# Films that contain magnesium with a given surface energy

The search seeks, among 11 films that contain magnesium, one with a surface energy of 3.3 J/m² to within 0.1 J/m², calculating each candidate in turn with PBEsol in the unnamed code.

Earlier calculations provide the mean nearest-neighbour distance for every candidate, as shown below.

```
candidate,crystal structure,film,mean nearest-neighbour distance (Å)
MgZnSe2(10-10),R-3m,6.6 Å,2.41
MgSb2O6(100),P4_2/mnm,4.7 Å,1.94
MgZn2Hg2Te5(100),I-4m2,4.5 Å,2.64
Li2Mg4CoAu(11-20),R-3m,4.5 Å,2.62
MgSn2Pb2Se5(010),Imm2,12.0 Å,2.76
Mg2Sc6O(111),Fm-3m,10.4 Å,2.41
Mg3Zn2CdO6(10-10),P31m,5.0 Å,1.92
Mg2Cd2HgTeSe4(100),C2,9.7 Å,2.57
YMgAg(10-10),P-62m,19.6 Å,2.88
MgGa2SiN4(100),I-42m,6.8 Å,1.81
Mg4ZnO5(100),C2/m,12.9 Å,2.00
```

For films that contain magnesium, earlier results indicate that the surface energy mostly falls as the mean nearest-neighbour distance rises: a larger mean nearest-neighbour distance usually means a lower surface energy. This informs the selection. The first candidate, YMgAg(10-10), gives a surface energy of 1.3 J/m². Since the value is too low, Mg4ZnO5(100) follows, with its smaller mean nearest-neighbour distance of 2.00 Å. The result is 3.1 J/m². The last two results, joined by a straight line, point to a mean nearest-neighbour distance near 1.90 Å. Among those left, Mg3Zn2CdO6(10-10) at 1.92 Å is closest, and it gives 1.2 J/m². Contrary to the rule of thumb, Mg3Zn2CdO6(10-10) departs further from the target, showing that mean nearest-neighbour distance does not decide alone. Since the value is too low, MgGa2SiN4(100) follows, with its smaller mean nearest-neighbour distance of 1.81 Å. The result is 3.3 J/m². This crystal is therefore the one sought, and the search ends.